Which of these 12 crystals that contain aluminium reaches a band gap of 1.4 eV (within 0.2 eV)? We check one candidate after another with G0W0@PBEsol calculations in VASP 6.6.1. The structures used here come from an earlier relaxation with PBEsol. For each candidate the mean atomic mass is already available:

```
candidate                  mean atomic mass (u)
AlGa3SbP3 (R3m)                           56.35
NbAlO4 (P-4m2)                            30.65
LaAlO3 (cubic perovskite)                 42.78
Al2GaAsP2 (I-4m2)                         43.43
Al3Ga2InN6 (Cm)                           34.94
AlGa4InP6 (R3)                            50.54
Y2AlGaO6 (R-3)                            37.05
AlF3 (R-3c)                               20.99
AlInP2 (R3m)                              50.94
Li2AlPt (F-43m)                           58.99
AlBAs2 (R3m)                              46.91
GaAlN2 (R-3m)                             31.18
```

Among crystals that contain aluminium, a higher mean atomic mass has mostly gone together with a smaller band gap in earlier results, which helps guide the choice here.

1. The first candidate is Li2AlPt, and its band gap comes out as 0.0 eV.
2. That is too low. The next candidate, AlGa3SbP3, has a lower mean atomic mass (56.35 u) and gives 0.9 eV.
3. A linear estimate based on the last two results lands at a mean atomic mass of about 54.88 u. The nearest remaining candidate, AlInP2 (50.94 u), gives 2.0 eV.

The search ends here. From the numbers so far and the rule guiding the search, the crystal we want needs a mean atomic mass somewhere between 50.94 u and 56.35 u. None of the candidates still untested falls in that range, so we are stopping. The best we saw was AlGa3SbP3, with 0.9 eV.